Target for this search: a density of 7.726 g/cm³ for WMoP2I2 (Pmc2_1), within 0.030 g/cm³, set by choosing the biaxial strain in the (010) plane. The runs are done with r2SCAN+D3(BJ) in VASP. For now, the runs are limited to the settings -4.5, -3, -1.5 and 0 %.

Starting at -1.5 %, the calculation gives 7.516 g/cm³. So far the result is too low. It is known that stretching a crystal usually lowers its density. Following this, the search moves to -3 % and obtains 7.715 g/cm³. With this result inside the tolerance, no further runs are needed.